Which of 10 crystals that contain zirconium has a density of 7.646 g/cm³, within 0.090 g/cm³? We calculate the density one candidate at a time with PBEsol in VASP.

The mean atomic mass of each candidate is already known and listed below.

| candidate | mean atomic mass (u) |
|---|---|
| ZrSi2 (P6/mmm) | 49.13 |
| ZrGeTe (P4/nmm) | 97.15 |
| ZrAgAu (I4mm) | 132.02 |
| Zr5Al4 (P6_3/mcm) | 62.67 |
| Ba4Zr3HfO12 (Pm) | 59.67 |
| Zr3N (P6_322) | 71.92 |
| Zr2O (P6_3/mmc) | 66.15 |
| ZrTiN2 (R-3m) | 41.78 |
| ZrB (rock salt) | 51.02 |
| ZrAs2 (Pnma) | 80.36 |

Prior data on crystals that contain zirconium link a higher mean atomic mass with a higher density in most cases. This relation directs the search.

1. The search begins with Zr3N. Its calculated density is 6.728 g/cm³.
2. Since the value lies below the target, we choose ZrAs2, a crystal with a higher mean atomic mass (80.36 u). It returns 7.155 g/cm³.
3. The last two results, joined by a straight line, point to a mean atomic mass of roughly 90.07 u. ZrGeTe, with 97.15 u, is nearest among those left and returns 7.649 g/cm³.

This crystal meets the target of 7.646 g/cm³ within the tolerance, so the search stops here.